Search over biaxial strain in the (110) plane for a chosen density of HfC (rock salt)

Question: at which biaxial strain in the (110) plane does the density of HfC (rock salt) reach 12.86 g/cm³, within 0.06 g/cm³? I answer it with PBE calculations in VASP. My calculations are restricted to -3, -1.5, 0, +1.5 and +3 %, so the answer has to come from those runs.

Starting point: 0 %, giving 12.61 g/cm³. Stretching a crystal usually lowers its density. With the current value too low, that points me to -1.5 %, and the run there gives 12.90 g/cm³.

The result matches the target of 12.86 g/cm³ closely enough, so I end the search. From interpolation between the runs, 12.86 g/cm³ itself would fall at about -1.29 %.